At which shear strain between [110] and [001] does the mean nearest-neighbour distance of AlSb (zinc blende) reach 2.6752 Å, within 0.0006 Å? Calculations with r2SCAN in the unnamed plane-wave code answer this. Runs are available only at 0, +0.75, +1.5 and +2.25 %.

Starting at +2.25 %, we obtain 2.6634 Å.
Since the first run was already at an end of the range and came out too low, all remaining settings lie on one side. +0.75 % is next and gives 2.6710 Å.
A linear estimate from the last two runs puts the target at about -0.08 %, so we run the closest setting, 0 %, and get 2.6749 Å.
The result is within tolerance, which ends the search after three runs.